Which biaxial strain in the (001) plane gives Bi2SeO2 (I4/mmm) the wanted band gap

Target: a band gap of 0.449 eV ± 0.020 eV for Bi2SeO2 (I4/mmm), by adjusting the biaxial strain in the (001) plane. Calculations: PBE+D4, CP2K. Only the settings 0, +0.75, +1.5 and +2.25 % are available for runs.

At 0 %, the calculation gives 0.496 eV.
+0.75 % is tried next and gives 0.399 eV. It was the only direction left, because the first run used an extreme setting and its value was too high.
Between 0 % and +0.75 % there is no further setting, and the target 0.449 eV lies between their results. Neither is within the tolerance. The closest result is 0.496 eV, from 0 %. Interpolating linearly, the target would be met at about +0.36 %.